We have 11 crystals that contain phosphorus, and we want to find one with a density of states near the Fermi level of 0.590 states/eV per atom, within 0.020 states/eV per atom. The density of states near the Fermi level is calculated with PBEsol in FLEUR, one candidate at a time. These calculations did not relax the structures themselves. The structures had already been relaxed with LDA. Before we start, it helps to look at the known mean atomic mass of each candidate, listed below.

| candidate | structure | mean atomic mass (u) |
|---|---|---|
| AlIn2AsP2 | P-3m1 | 65.58 |
| Mg2SnPBr3 | P4/mmm | 62.57 |
| WP | Pnma | 107.41 |
| MnNiP | P-62m | 48.20 |
| GaIn2AsP2 | P-3m1 | 72.71 |
| Cu2Ag2PF | P4mm | 65.47 |
| WP | WC type | 107.41 |
| In2SbP | Cm | 95.59 |
| Fe4P | Pm-3m | 50.87 |
| CoNiP2 | P4/mmm | 44.89 |
| FeP | zinc blende | 43.41 |

Among crystals that contain phosphorus, a higher mean atomic mass mostly goes together with a lower density of states near the Fermi level, as earlier results show. This gives us a useful hint for choosing the next candidate. Our first choice is FeP, and the calculation gives 0.664 states/eV per atom. Since the value exceeds the target, the next candidate should have a higher mean atomic mass. The calculation for MnNiP, whose mean atomic mass is 48.20 u, gives 0.597 states/eV per atom. Because this result is within the tolerance, this crystal is the one we were looking for.